At which biaxial strain in the (110) plane does TaVTe8 (P422) have a density of 6.65 g/cm³, to within 0.02 g/cm³? We address this with SevenNet-l3i5 calculations in SevenNet. Calculations could be carried out at 0, +1.2, +2.4 and +3.6 % and at no other settings.

The starting point is 0 %. It gives 6.76 g/cm³. The value obtained so far is too high. Since stretching a crystal usually lowers its density, the search moves to +1.2 %. This run gives 6.65 g/cm³. This is close enough to the target value of 6.65 g/cm³. The search therefore ends.